For BeO (wurtzite), the strain along [0001] under uniaxial stress that gives a volume per atom of 6.90 Å³ within 0.01 Å³ is determined with SevenNet-0, using SevenNet 0.13.0. Calculations can be carried out at -3.6, -2.4, -1.2 and 0 % and at no other settings.

A value of 7.01 Å³ results from the initial run at 0 %. The value obtained so far is too high. Since stretching a crystal usually gives it more volume, −1.2 % was run next, and 6.95 Å³ was obtained. The last two runs, joined by a straight line, point to about −2.2 %. The nearest setting that can be used is −2.4 %, where 6.90 Å³ is found. With this, 6.90 Å³ is reached within the tolerance, and no further setting is tried.